## Target electron affinity: a search among films with (11-20) faces

Search over 12 films with (11-20) faces. Target electron affinity: 1.93 eV within 0.09 eV. Each candidate is a separate PBEsol+D3(BJ) calculation in GPAW. Structures come from an earlier relaxation with PBEsol. Table of band gaps, one per candidate, from earlier calculations:

```
candidate	crystal structure	film	band gap (eV)
MgSiAs2(11-20)	P3m1	10.1 Å	0.42
ZnHgS2(11-20)	–	8 Å, S at the surface	1.42
LiBr(11-20)	–	8 Å, Br at the surface	5.04
Mg4AlSb(11-20)	R-3m	4.7 Å	0.40
Al2GaAsP2(11-20)	P3m1	7.8 Å	1.17
ZnSiN2(11-20)	P3m1	7.6 Å	1.09
In2SbP(11-20)	R3m	6.6 Å	0.29
Ga2SbAs(11-20)	–	8 Å, As at the surface	0.81
Li2BrCl(11-20)	–	8 Å, Cl at the surface	5.30
Al2PN(11-20)	R3m	3.4 Å	2.66
Ga2PN(11-20)	P3m1	7.0 Å	1.12
MgCdTeS(11-20)	P3m1	4.3 Å	2.80
```

Among films with (11-20) faces, a larger band gap mostly goes with a smaller electron affinity. This is known from earlier results. The search uses it to pick candidates. First: MgCdTeS(11-20). Result: 3.35 eV. The result is above the target. Li2BrCl(11-20) has a larger band gap (5.30 eV) and is tried next. It gives 1.93 eV. Done. Li2BrCl(11-20), with 1.93 eV. Total: two runs.